Biaxial strain in the (001) plane as a control parameter for the volume per atom of Cu3AuSn4 (C2)

At which biaxial strain in the (001) plane does the volume per atom of Cu3AuSn4 (C2) reach 18.686 Å³, within 0.020 Å³? This section answers the question with LDA calculations in the unnamed plane-wave code. Calculations are available only at -1, -0.5, 0, +0.5 and +1 %.

At 0 %, the starting point, the value is 18.780 Å³.

It is known that stretching a crystal usually gives it more volume. Given a result that is too high, the search continued with -0.5 %, which gave 18.684 Å³.

The result is close enough to 18.686 Å³ to lie within the tolerance, so the search stops here.

An interpolation between the calculated points puts exactly 18.686 Å³ at about -0.490 %.